Searching crystals of two elements for a chosen effective hole mass

Among 9 crystals of two elements, we search for one with an effective hole mass of 0.17 mₑ, within 0.04 mₑ, calculating each candidate in turn with optB88-vdW in SIESTA 5.4.2. From earlier calculations, the band gap of each candidate is known. The values are as follows.

| candidate | structure | band gap (eV) |
|---|---|---|
| PbCl2 | fluorite | 3.371 |
| BAs | wurtzite | 1.508 |
| ZnTe | R3m | 1.232 |
| TiO2 | Pbcn | 2.584 |
| GaSe | R3m | 0.503 |
| BP | zinc blende | 1.466 |
| SnS | Cmcm | 0.447 |
| BaTe | rock salt | 2.115 |
| ZnS | P6_3mc | 2.132 |

Among crystals of two elements, a larger band gap mostly goes with a larger effective hole mass, according to earlier results. The search uses this to pick its next candidate.

First up is BP, yielding 0.29 mₑ. To bring the value down, we try ZnTe, with a band gap of 1.232 eV, which is smaller. It returns 0.22 mₑ. Too high. We turn to GaSe, whose band gap is smaller at 0.503 eV, and obtain 0.16 mₑ. This is the crystal the search is after, found after three runs.